## Searching crystals that contain potassium for a target minimum direct gap

To find a crystal among 14 crystals that contain potassium with a minimum direct gap of 1.9 eV to within 0.1 eV, sequential MS2 calculations were carried out in GPAW 26.7.0. Prior to these calculations, the structures were relaxed with r2SCAN.

The previously known mean atomic mass of the candidates is tabulated below.

```
candidate            mean atomic mass (u)
Cs2K3LiTeO2 (P-4m2)                  61.1
Cs2K3AgTeO2 (P-4m2)                  72.3
K2PtCl4 (P4/mmm)                     59.3
Cs2K3CuTeO2 (P-4m2)                  67.4
K3Bi (P6_3/mmc)                      81.6
K5CuSe3 (P-62m)                      55.1
KInP2S7 (C2)                         40.0
K3Sb (P6_3/mmc)                      59.8
KClO3 (R3m)                          24.5
K2PtF4 (P4/mmm)                      49.9
K4HgP2 (R-3m)                        59.8
KPTeH2O3 (Cm)                        31.0
K2SnPbCl6 (P4/mmm)                   61.7
K2SnBiAsS6 (P3)                      61.2
```

Earlier results for crystals that contain potassium showed that those with a higher mean atomic mass mostly had a smaller minimum direct gap. This trend guided the choice of candidates.

The first candidate was KClO3, with a calculated minimum direct gap of 5.6 eV. The value lay above the target, and the search moved to a higher mean atomic mass. The candidate Cs2K3CuTeO2, with a mean atomic mass of 67.4 u, gave 1.3 eV. Drawing a straight line through the last two results gave an estimated mean atomic mass of about 61.4 u. The closest remaining candidate was K2SnBiAsS6, with 61.2 u, which gave 1.9 eV. This value fell within the tolerance, so the crystal was accepted and the search was concluded.